**Finding the biaxial strain in the (100) plane at which WSiGe (I4mm) reaches a target Fermi velocity**

The question addressed here is which biaxial strain in the (100) plane brings the Fermi velocity of WSiGe (I4mm) to 4.51 ×10⁵ m/s, to within 0.01 ×10⁵ m/s, and it is answered by a series of PBE+SOC calculations with VASP. The crystal structures were taken from an earlier relaxation with PBEsol. Within the present set of calculations, the setting can take only the values 0, +0.75, +1.5 and +2.25 %, and values in between are not accessible.

Starting at +2.25 %, we obtain 4.48 ×10⁵ m/s. With the first run placed at the outermost setting and its result below the target, every remaining candidate lies on one side. The next step is +1.5 %, and it gives 4.51 ×10⁵ m/s. With this value inside the tolerance, the search is complete after two runs.